Using vdW-DF in SIESTA 5.4.2, we calculate the electron affinity of 10 films with (010) faces one by one until a value of 3.5 eV, within 0.1 eV, is found. All structures used here were relaxed beforehand with PBEsol.

Earlier calculations give the band gap for every candidate, as listed in the following table.

```
candidate        crystal structure                               film  band gap (eV)
SiGe3Cl(010)                     –  13 Å, H-capped, Cl at the surface          0.406
AlGa3SbAs3(010)                 Cm                              4.1 Å          1.634
Ta2O5(010)                    Pmmn                             13.0 Å          0.928
SiGe3H(010)                      –   13 Å, H-capped, H at the surface          0.518
SiGe3Br(010)                     –  13 Å, H-capped, Br at the surface          0.368
AlGaSe3(010)                    Cm                              5.7 Å          0.986
SiGe3F(010)                      –   13 Å, H-capped, F at the surface          0.361
Al2CdSnSb4(010)                 Cm                              4.5 Å          1.000
Al3GaS6(010)                    Cm                              7.2 Å          1.541
YVPb2O6(010)                  Amm2                              6.2 Å          2.347
```

Earlier results for films with (010) faces link a larger band gap to a smaller electron affinity in most cases, and the candidates are chosen accordingly.

SiGe3Cl(010) is calculated first and gives an electron affinity of 5.4 eV. This is above the target, so a crystal with a larger band gap is next: Al3GaS6(010), with 1.541 eV. It gives 4.3 eV. To lower the result, we select YVPb2O6(010), with a larger band gap of 2.347 eV. Its value is 2.6 eV. This is below the target, so a crystal with a smaller band gap is next: AlGa3SbAs3(010), with 1.634 eV. It gives 3.5 eV. The search is thus complete after four runs, with this crystal as the result.